At which pressure does the volume per atom of RbAsF6 (R-3) reach 15.2 Å³, within 0.3 Å³? Calculations with PBE in GPAW answer this. Values are available at 0, 3, 6 and 12 GPa. Other settings have no entries.

The search begins at 0 GPa, with a result of 18.3 Å³. The current value is too high. The next setting is 3 GPa, because pressure lowers the volume per atom. The result is 15.1 Å³. This is close enough to 15.2 Å³. The search is complete.